The aim of this series of runs is to find the biaxial strain in the (11-20) plane at which the mean nearest-neighbour distance of YAl3Ni2 (P6/mmm) reaches 2.5198 Å, within 0.0040 Å. Each run is a PET-OMat-S calculation in UPET. Runs can be carried out at -4.5, -3, -1.5 and 0 % and at no other settings.

At 0 %, the starting point, the calculation yields 2.5780 Å. The value so far was too high, and since stretching a crystal usually moves its atoms apart, the search moved to -3 %, which gave 2.5182 Å. As this lies within the tolerance of the target, the search ended at this point. The interpolated setting for exactly 2.5198 Å lies at about -2.92 %.